The search looks among 8 crystals that contain ruthenium for one with a degree of spin polarisation near the Fermi level of 70.3 % ± 2.0 %. Candidates are calculated one by one with r2SCAN in the unnamed code. The geometries come from a prior relaxation with PBEsol.

Already available is the mean atomic mass of every candidate, as shown below.

| candidate | mean atomic mass (u) |
|---|---|
| BaCaRu2O6 (P4/mmm) | 47.55 |
| RuWO5 (I4mm) | 52.13 |
| Sr2ZrRuO6 (I4/m) | 46.35 |
| CoNiPtRu (P4mm) | 103.44 |
| CaRuO3 (cubic perovskite) | 37.83 |
| BaCaRu2O6 (Pm) | 47.55 |
| Co3Ru4 (R-3m) | 83.01 |
| Cr3RuAs4 (P2/m) | 69.59 |

Earlier results show a trend for crystals that contain ruthenium. Those whose mean atomic mass is higher mostly have a lower degree of spin polarisation near the Fermi level, and this guides the selection. For Sr2ZrRuO6, the first candidate, the degree of spin polarisation near the Fermi level comes out at 100.0 %. That is too high, so a crystal with a higher mean atomic mass comes next: Cr3RuAs4, with a mean atomic mass of 69.59 u. It gives 41.0 %. A straight line through the last two results puts the target at a mean atomic mass of about 58.05 u. Of the remaining crystals, RuWO5 comes nearest (52.13 u) and gives 41.0 %. Too low. Next is BaCaRu2O6 (P4/mmm), whose mean atomic mass is lower at 47.55 u. Result: 68.9 %. This value matches the target of 70.3 % within the tolerance, so the search ends with this crystal.